**Which of the crystals that contain manganese has the wanted maximum atomic spin moment**

The task: among 9 crystals that contain manganese, find one with a maximum atomic spin moment of 2.614 μB, give or take 0.030 μB. Each candidate is calculated separately with PW91, using SIESTA 5.4.2. Keep in mind that the geometries come from an earlier relaxation with PBE.

Here is the density of states near the Fermi level of each candidate, taken from earlier calculations.

\begin{tabular}{lr}
\hline
candidate & DOS within 0.2 eV of the Fermi level (states/eV per atom) \\
\hline
MnCoNi2 (Pmmm) & 0.81 \\
MnAlAu2 (Heusler) & 0.40 \\
MnFe6Pt (Cmmm) & 0.86 \\
MnFeSb2O6 (R3) & 0.26 \\
MnFeAs2O6 (R3m) & 0.21 \\
MnFeNiPd (Pmmm) & 0.96 \\
TiMnCo2 (Heusler) & 0.47 \\
MnAlNiSn (F-43m) & 0.62 \\
MnFeCo2 (P4/mmm) & 0.51 \\
\hline
\end{tabular}

To choose the next candidate, we use a trend from earlier results for crystals that contain manganese: where the density of states near the Fermi level is higher, the maximum atomic spin moment is mostly smaller. As a first try we take MnAlAu2. The calculated maximum atomic spin moment is 4.023 μB. That's above the target. Next is MnFe6Pt, whose density of states near the Fermi level is higher at 0.86 states/eV per atom, and it gives 2.624 μB. So this crystal is the one we were looking for.